Crystals that contain oxygen screened by density

Starting from 10 crystals that contain oxygen, candidates were calculated one by one with r2SCAN+rVV10 in the unnamed code to find one with a density of 10.657 g/cm³, within 0.080 g/cm³. The mean atomic mass was available for all candidates before the search and is shown in the following table.

```
candidate  structure  mean atomic mass (u)
ZnSn3O4         Amm2                 60.69
Cu2O           Pn-3m                 47.70
Zn2CdO3       Cmc2_1                 48.53
BaZrAl2O6        R32                 37.85
CuSn3O4         Amm2                 60.46
SnO2          rutile                 50.24
HfO2        P4_2/nmc                 70.16
Mg3Sn5O8        P4mm                 49.65
H5C4SNO4         P-1                 10.88
SrTiO3        I4/mcm                 36.70
```

For crystals that contain oxygen, earlier results indicated that the density is mostly higher where the mean atomic mass is higher. This was used to pick candidates.

First, SnO2 was calculated, giving 6.951 g/cm³. Being too low, this pointed to a crystal with a higher mean atomic mass. The choice was HfO2, with 70.16 u, and it gave 10.606 g/cm³. The value was within the tolerance, so this crystal was taken as the result of the search.